Among 13 crystals that contain sulfur, the aim is to find one with a Young's modulus of 47.6 GPa, within 2.0 GPa, calculating one candidate at a time with SevenNet-0+D3(BJ) in SevenNet.

Values of the formation energy, known from earlier calculations, are collected below for all candidates.

```
candidate,formation energy (eV/atom)
CdHg4S5 (I-4m2),-0.2959
CuInS2 (Ama2),-0.5193
Bi4Sb4Te5SeS6 (Pm),-0.2798
Hf3Se2S4 (Cm),-1.5883
In2HgS4 (I-4),-0.5345
Zr3HfS8 (P-43m),-1.5524
K3NaS2O8 (P-3m1),-2.0209
Sn3Se4S2 (P-1),-0.4568
Bi4S4I3Cl (Pm),-0.6979
In4Cu3AgS8 (C2),-0.4990
Zn5HgSe2S4 (Cm),-0.6847
Ti2Si2SN4O (Cm),-1.4959
Zr3HfS8 (I-42m),-1.5483
```

For crystals that contain sulfur, earlier results indicate that a higher formation energy usually comes with a lower Young's modulus. The search uses this as a guide.

Starting with In2HgS4, the calculation gives 33.7 GPa.

Too low a result points to a lower formation energy, and Bi4S4I3Cl, at -0.6979 eV/atom, is calculated next, yielding 24.1 GPa.

Contrary to expectation, the value for Bi4S4I3Cl moves away from the target. Clearly formation energy is not the only factor, and the search continues. Next comes Zr3HfS8 (I-42m), chosen for its lower formation energy of -1.5483 eV/atom because the last result was too low, and it yields 43.6 GPa.

Drawing a straight line through the last two results places the target near a formation energy of -1.7227 eV/atom. The closest remaining candidate is Hf3Se2S4, with -1.5883 eV/atom, which yields 63.1 GPa.

Next comes Zr3HfS8 (P-43m), chosen for its higher formation energy of -1.5524 eV/atom because the last result was too high, and it yields 47.2 GPa.

Here the tolerance is met, and this crystal is the one that was looked for.